Among 12 crystals of two elements, one with a minimum direct gap of 0.66 eV, within 0.10 eV, is sought. The minimum direct gap is calculated for one candidate after another with AM05 in ABINIT. Structures relaxed previously with PBEsol were used for these calculations.

The mean atomic mass of each candidate is already known and is listed below.

| candidate | mean atomic mass (u) |
|---|---|
| CsO (Immm) | 74.45 |
| ZnTe (P6_422) | 96.49 |
| Na2S (antifluorite) | 26.01 |
| CaSe (rock salt) | 59.52 |
| LuF3 (ReO3 type) | 57.99 |
| ZnSe (wurtzite) | 72.18 |
| InP (zinc blende) | 72.90 |
| GaP (wurtzite) | 50.35 |
| Li2S (antifluorite) | 15.31 |
| CdSe (wurtzite) | 95.69 |
| GaN (wurtzite) | 41.87 |
| TiO2 (P3_121) | 26.62 |

For crystals of two elements, a higher mean atomic mass has mostly been found together with a smaller minimum direct gap. The next candidate is chosen on this basis.

The first candidate is Li2S, for which a minimum direct gap of 4.34 eV is obtained. The result exceeds the target, and a candidate with a higher mean atomic mass is therefore chosen, namely ZnSe (72.18 u). It yields 1.37 eV. This is too high, so a crystal with a higher mean atomic mass is taken next: CsO, with 74.45 u. It gives 1.94 eV. For CsO, the value departs from the target against expectation. Evidently more than the mean atomic mass matters, and further candidates are calculated. Since the target has been exceeded, CdSe is chosen for its higher mean atomic mass of 95.69 u, and it gives 0.62 eV. With this result, the search is concluded. This crystal meets the target.